## Finding the right biaxial strain in the (001) plane for a chosen minimum direct gap in ZrTiPb2O6 (P4mm)

The task is to find the biaxial strain in the (001) plane at which ZrTiPb2O6 (P4mm) has a minimum direct gap of 2.22 eV, within 0.03 eV, using AM05 calculations in VASP 6.6.1. Structural relaxation was done beforehand, with PBEsol. Here the choice is restricted: a run can be set up at -3, -2, -1 and 0 %, but nowhere else.

The search opens at 0 %, with a result of 2.06 eV. A shortfall at the very edge of the range tells us where not to look. The search therefore continues on the one remaining side with -1 %, which returns 2.21 eV. That is within the tolerance, so the search ends after two runs.